Target: a volume per atom of 27.164 Å³ for Cd2TeSe (P-4m2), with a tolerance of 0.300 Å³. The setting to vary is the share of Cd replaced by Zn, and the calculations use r2SCAN in the unnamed code. Only the settings 0, 25, 50, 75 and 100 % are available, so the search is limited to these values.

At 25 %, the first result is 30.220 Å³. That is too high. One run does not show which way to go, so a second run follows at 50 %. It gives 28.635 Å³. A straight line through the last two runs reaches the target at about 73 %. The nearest available setting is 75 %, which gives 27.055 Å³. That result is close enough to the target of 27.164 Å³, and we stop after three runs.